### Finding the share of Ga replaced by In that gives AlGa4AsP4 (Cm) a chosen mean nearest-neighbour distance

Which share of Ga replaced by In gives AlGa4AsP4 (Cm) a mean nearest-neighbour distance of 2.4148 Å, within 0.0060 Å? Runs with r2SCAN in VASP settle it. Calculations can be done at 0, 25, 50, 75 and 100 % and at no other setting.

First run: 75 %, result 2.4330 Å. The value is above the target. With one run the direction is unknown, so a second run follows at 100 %. It gives 2.4905 Å. That step made things worse. At 50 %, on the opposite side, the result is 2.4141 Å. The result lies within the tolerance, so no further run is needed.